Question: which of 12 crystals that contain boron has a shear modulus of 219.89 GPa, within 9.00 GPa? Shear modulus was calculated one candidate at a time with PBEsol in Quantum ESPRESSO. For reference, here is the formation energy of every candidate, taken from earlier calculations:

```
candidate	structure	formation energy (eV/atom)
GaBP2	R3m	-0.161
B2CS	I-42d	-0.249
TiTa2B6	R-3m	-0.885
GaInBP3	P3m1	-0.027
Ti2NbB6	R-3m	-1.032
GaBP2	P3m1	-0.153
InBPN	P3m1	-0.210
AlBAs2	P3m1	0.022
In3BSb4	P-43m	0.167
HfBN2Cl	I-4m2	-1.267
LaB6	Pm-3m	-0.561
InB2P3	I-4m2	-0.055
```

Earlier results for crystals that contain boron show that those with a higher formation energy mostly have a lower shear modulus. That guides the choice here. First candidate: AlBAs2, with a shear modulus of 59.57 GPa. The result is too low. TiTa2B6, whose formation energy is -0.885 eV/atom and so lower, gives 247.77 GPa. The result is too high. B2CS, whose formation energy is -0.249 eV/atom and so higher, gives 218.32 GPa. That is close enough to 219.89 GPa to be within the tolerance, so this crystal is the one sought.